## TiO2 (P6_3/mmc): finding the right pressure for a target change in volume per atom

Goal for TiO2 (P6_3/mmc): find the pressure at which its change in volume per atom reaches -5.96 %, within 0.30 %. We calculate this with Buckingham in LAMMPS 22 Jul 2025. The available settings are limited to 2, 4, 6 and 8 GPa, and the answer must be sought among these.

We started at 4 GPa and got -4.35 %. That is too high, and one run doesn't show which way to go, so we tried 8 GPa next. It gives -7.82 %. A straight line through the last two runs hits the target at about 5.9 GPa. The nearest available setting is 6 GPa, which gives -6.16 %. Close enough to -5.96 %, so we're done.